For TlAgSe (Pnma), I'm looking for the thickness of a film with (010) faces that gives a mean nearest-neighbour distance of 2.722 Å ± 0.002 Å, using r2SCAN in the unnamed code. Calculations were possible at 4.6, 6.9, 9.2 and 11.5 Å, and at no other settings.

At 9.2 Å the result is 2.753 Å. That's too high, and one run doesn't show which way to go, so the next is at 6.9 Å. It gives 2.738 Å. That moved toward the target but fell short. The next run, at 4.6 Å, gives 2.721 Å. Good enough. The search ends here, after three runs in total.